### Searching over pressure for a target change in volume per atom in Ru (hcp)

Using SevenNet-0 in SevenNet, I searched for the pressure that brings the change in volume per atom of Ru (hcp) to -1.7 %, within 0.1 %. The settings are limited to 2.5, 5, 7.5 and 10 GPa, so any run has to use one of them.

The first run, at 7.5 GPa, gave -2.4 %. The value is too low, and one run alone does not show the direction. A second run at 2.5 GPa gave -0.8 %. A linear estimate from the last two runs points to about 5.3 GPa. I used 5 GPa, the closest available setting, and it gave -1.7 %. Since this lies within the tolerance, no further runs were needed. The search took three runs in total.